## Tuning the band gap of Cu6Hg3As4S12 (R3) by strain along [0001] under uniaxial stress

For Cu6Hg3As4S12 (R3), we search for the strain along [0001] under uniaxial stress that gives a band gap of 0.449 eV within 0.005 eV. The runs use PBE in VASP. The crystal structures were relaxed with PBEsol beforehand. Calculations are available only at -1.5, 0, +1.5 and +3 %.

Run one uses 0 % and gives 0.428 eV. The result is too low. To find the direction, we run at +1.5 % and obtain 0.396 eV. A straight line through the last two points meets the target near -1.0 %. We take -1.5 %, the nearest setting, which gives 0.450 eV. The target is reached within the tolerance. In total, three runs were made.